This search looks for the shear strain between [100] and [001] at which the minimum direct gap of Si9C (I-4) equals 1.355 eV within 0.001 eV. Each run is an rSCAN calculation in VASP 6.6.1. The crystal structures used here had been relaxed beforehand with r2SCAN. The available settings are 0, +1.5, +3 and +4.5 %. I cannot run the calculation at any other value.

At +3 %, the first calculation yields 1.273 eV. Too low so far. I need a second point to see the direction, and the run at +4.5 % gives 1.174 eV. From the last two runs, a linear estimate gives roughly +1.8 %. I use +1.5 %, as close as the settings allow, and get 1.353 eV. The direction was right, but the step fell short, so the next run is at 0 %. It yields 1.360 eV. The search ends without a match. The target of 1.355 eV lies between the results for 0 % and +1.5 %, two neighbouring settings, but neither result is within the tolerance. The closest is +1.5 %, with 1.353 eV. A straight line between the two results reaches the target at about +1.1 %.